To see where the effective hole mass of Cs2O (R-3m) comes to 1.377 mₑ within 0.070 mₑ, I varied the pressure and calculated each case with mBJ in VASP 6.6.1. The structures themselves come from an earlier relaxation with PBEsol. Runs are possible only at 0, 1.5, 3 and 4.5 GPa.

Starting at 0 GPa, I got a value of 2.857 mₑ. The value from my first run was too high, and that run had used the last setting available in that direction. That left one side only, so I tried 1.5 GPa and got 1.868 mₑ.

I was heading the right way but hadn't reached the target, so I tried 4.5 GPa next. The result was 1.380 mₑ. So 4.5 GPa is the answer, with 1.380 mₑ. I needed three runs to get there.